**Searching among crystals of space group C2/m for a chosen band gap**

The question is which of 14 crystals of space group C2/m has a band gap of 1.95 eV, to within 0.10 eV. Candidates are calculated one after the other with AM05 in SIESTA. All calculations start from structures that had been relaxed with r2SCAN.

The following table gives the known mean atomic mass of each candidate.

| candidate | mean atomic mass (u) |
|---|---|
| Al2AgAuO4 | 53 |
| Ba2SrCaLi4Bi4 | 106 |
| HfV3O8 | 38 |
| Ba2LaNbO6 | 60 |
| NbAlO4 | 31 |
| RbCr5S8 | 43 |
| AlGaS3 | 39 |
| NbAl6W | 55 |
| NbWSi4 | 65 |
| LuYSi2O7 | 39 |
| Zr2HfCo6Si6 | 59 |
| Hf6CN5 | 96 |
| Ba2SrCaAg4Bi4 | 139 |
| Mg2Zn2SiSnO8 | 32 |

In crystals of space group C2/m, the band gap and the mean atomic mass have mostly varied in opposite directions in earlier results. The search relies on this tendency when choosing candidates.

The search starts with NbWSi4, which gives 0.00 eV.

The result is below the target. Moving to a lower mean atomic mass leads to NbAlO4, whose mean atomic mass is 31 u. The calculation gives 3.50 eV.

The last two results define a straight line that meets the target at a mean atomic mass near 46 u. The candidate RbCr5S8, with 43 u, comes closest. The calculation gives 0.19 eV.

A linear estimate from the last two results places the target near a mean atomic mass of 37 u. The closest remaining candidate is HfV3O8, at 38 u. Its result is 0.00 eV.

With HfV3O8, the value moved away from the target instead of toward it. The mean atomic mass does not account for everything. The search is continued. Since the result is too low, a candidate with a lower mean atomic mass is chosen. Mg2Zn2SiSnO8 has a mean atomic mass of 32 u and gives 2.01 eV.

This crystal meets the target of 1.95 eV within the tolerance. Five runs were needed in total.